At what biaxial strain in the (001) plane does the density of BaNaZrBiO6 (F-43m) reach 6.33 g/cm³, within 0.02 g/cm³? Calculations with PBE in GPAW answer this. Calculations can be run at -2.4, -1.2, 0, +1.2 and +2.4 % and at no other settings.

First run: 6.26 g/cm³ at 0 %. A value that is too low calls for a change of setting. It is known that stretching a crystal usually lowers its density. This points to −2.4 %. With −2.4 %, the value is 6.50 g/cm³. A straight line through the last two runs reaches the target at about −0.7 %. The nearest available setting is −1.2 %. It gives 6.38 g/cm³. The search ends without a match. The target of 6.33 g/cm³ falls between the results for the neighbouring settings −1.2 % and 0 %. Neither result is within the tolerance. The best is −1.2 %, with 6.38 g/cm³. A straight line between them would reach the target at about −0.7 %.